## Screening of crystals of space group P6_3mc for a given minimum direct gap

Which of 12 crystals of space group P6_3mc has a minimum direct gap of 4.247 eV, within 0.100 eV? Minimum direct gap is calculated for one candidate at a time with GLLB-SC in GPAW. Before the property calculations, each structure was relaxed with r2SCAN. Known values of mean atomic mass for all candidates:

| candidate | mean atomic mass (u) |
|---|---|
| ZnTe | 96.5 |
| Al2BN3 | 17.8 |
| ZnHgS2 | 82.5 |
| Cd4HgSe5 | 104.5 |
| ZnS | 48.7 |
| Si2GeC3 | 27.5 |
| CdPbSe2 | 119.4 |
| ZnSe | 72.2 |
| SnC | 65.4 |
| Ga3InN4 | 47.5 |
| K6ZnSe4 | 56.0 |
| HfSiC2 | 57.6 |

For crystals of space group P6_3mc, earlier results indicate that the minimum direct gap is mostly smaller where the mean atomic mass is higher. Candidates are selected accordingly.

Cd4HgSe5 is calculated first. Result: 0.755 eV. Since the value is below the target, Ga3InN4 is chosen for its lower mean atomic mass (47.5 u). Result: 2.204 eV. This is too low, so a crystal with a lower mean atomic mass is next: Al2BN3, with 17.8 u. It gives 6.704 eV. Fitting a straight line to the last two points gives a mean atomic mass of about 34.0 u. Si2GeC3, at 27.5 u, is the nearest match left. It yields 4.273 eV. This crystal is the one that was looked for.